### A screen of crystals of space group P6_3/mmc for a chosen mean nearest-neighbour distance

The task is to find, among 9 crystals of space group P6_3/mmc, a crystal with a mean nearest-neighbour distance of 2.496 Å, within 0.020 Å. Each candidate is calculated in turn with MS-B86bl in VASP.

Below, each candidate is listed with its mean atomic mass, which we already know.

| candidate | mean atomic mass (u) |
|---|---|
| ZrP | 61 |
| HfP | 105 |
| SrAuAs | 120 |
| YCuO2 | 46 |
| Cu | 64 |
| Al3Pt | 69 |
| TiN | 31 |
| Al3Rh | 46 |
| Al3Co | 35 |

We let earlier results for crystals of space group P6_3/mmc guide the choice. In those, the ones with a higher mean atomic mass mostly have a larger mean nearest-neighbour distance.

1. The first candidate is HfP, with a mean nearest-neighbour distance of 2.583 Å.
2. We need to come down, so we try a lower mean atomic mass: Al3Pt at 69 u, which gives 2.517 Å.
3. Drawing a straight line through the two latest results suggests a mean atomic mass of about 58 u. The closest remaining candidate is ZrP (61 u), which gives 2.621 Å.
4. The result for ZrP moved away from the target, against the rule of thumb, so the mean atomic mass is not all that counts. The search goes on. Since the result is above the target, we pick a crystal with a lower mean atomic mass, namely Al3Rh (46 u). It gives 2.508 Å.

That matches the target of 2.496 Å, so this is the crystal we were looking for, found after four runs.